The target is a lattice parameter a of 3.2317 Å for GaAgSO (P3m1), within 0.0070 Å. The corresponding pressure is located by a sequence of SevenNet-l3i5 calculations in SevenNet. The available runs are restricted to 0, 2.5, 5 and 7.5 GPa, and no intermediate settings can be computed.

A first calculation at 0 GPa gives 3.3737 Å. The current value is too high. It is known that pressure usually shortens the lattice parameters. The search therefore moves to 2.5 GPa, which yields 3.3227 Å.

Linear estimation from the last two results places the target near 7.0 GPa. The closest setting available is 7.5 GPa, where the value is 3.2298 Å. The result is within the tolerance, so the search is complete after three runs.